We seek the strain along [1-100] under uniaxial stress for which the density of CoAg (WC type) equals 9.54 g/cm³ within 0.01 g/cm³. The calculations are done with SevenNet-0 using SevenNet 0.13.0. Runs were possible only at the settings -3.6, -2.4, -1.2 and 0 %.

We begin at 0 %. The result is 9.50 g/cm³.

The value obtained so far is too low. Since stretching a crystal usually lowers its density, the search moves to -1.2 %. This run gives 9.54 g/cm³. The result falls within the tolerance. In total, the search took two runs.